# Dependence of the lattice parameter a of SrHg (CsCl type) on share of Sr replaced by Ba

For SrHg (CsCl type), the share of Sr replaced by Ba is sought at which the lattice parameter a equals 3.9399 Å, with a tolerance of 0.0100 Å. The values are obtained from calculations with PET-OMAD-S in UPET. The set of permitted settings comprises 0, 33.3, 66.7 and 100 % and nothing beyond these.

The starting point is 100 %, which gives 4.0956 Å. A result above the target at the outermost setting leaves only one direction open for the search. The calculation proceeds to 33.3 %, which gives 3.9792 Å.

A straight line fitted to the last two values meets the target at approximately 11 %. The run at 0 %, the setting closest to this estimate, returns 3.9142 Å. Between the neighbouring settings 0 % and 33.3 % the computed value passes through the target of 3.9399 Å, but neither calculation comes within the tolerance. The best available result is that of 0 %, at 3.9142 Å, while a linear estimate between the two places the target near 13 %.